Tuning the minimum direct gap of GeS2 (Ibam) through the biaxial strain in the (001) plane

Calculations with rVV10 in the unnamed code locate the biaxial strain in the (001) plane at which the minimum direct gap of GeS2 (Ibam) comes to 1.70 eV, accepting a deviation of 0.01 eV. We compute this quantity only at -2.4, -1.2, 0, +1.2 and +2.4 %.

At 0 %, the calculation yields 1.68 eV. This lies below the target, and one point cannot show how the value changes, so a second run follows at -1.2 %. It gives 1.66 eV. A straight line through the last two runs reaches the target at about +1.2 %. The nearest available setting, +1.2 %, gives 1.70 eV. This run satisfies the tolerance and completes the search.